The task is to find, among 13 crystals that contain gallium, a crystal with a bulk modulus of 35.29 GPa to within 5.00 GPa. Each candidate is calculated in turn with PBE in VASP.

Values of the mean nearest-neighbour distance from earlier calculations are available for all candidates and appear in the table that follows.

| candidate | mean nearest-neighbour distance (Å) |
|---|---|
| Al2GaInSe6 (R3) | 2.5795 |
| Al2GaSbAs2 (I-4m2) | 2.5341 |
| Ga4InP5 (Imm2) | 2.3993 |
| YSc2GaN4 (P4/mmm) | 2.1438 |
| GaAlSb2 (P-4m2) | 2.6946 |
| GaN (P6_3/mmc) | 1.9187 |
| BaLaGaO4 (I4mm) | 2.1817 |
| Ga2CdS4 (I-4) | 2.3464 |
| Ga3AlAs4 (P-4m2) | 2.4853 |
| Ga4SbAs2P (P-42m) | 2.4777 |
| AlGa2In2As5 (R3m) | 2.5336 |
| ScAlGaN3 (I4mm) | 2.0429 |
| NaGa2Cd (Heusler) | 3.0274 |

For crystals that contain gallium, earlier results indicate that the bulk modulus is mostly lower where the mean nearest-neighbour distance is larger, and the search made use of this.

The first calculation, for GaN, yields 136.32 GPa. The result is above the target, so Ga4SbAs2P, with a larger mean nearest-neighbour distance of 2.4777 Å, is calculated next and gives 58.30 GPa. Following a linear estimate of about 2.6426 Å for the mean nearest-neighbour distance, we choose GaAlSb2, the closest remaining candidate at 2.6946 Å, and obtain 47.11 GPa. A straight line through the last two results puts the target at a mean nearest-neighbour distance of about 2.9237 Å. Of the remaining candidates, NaGa2Cd comes closest (3.0274 Å), and it gives 34.14 GPa. That places it within the tolerance, and the search concludes after four runs.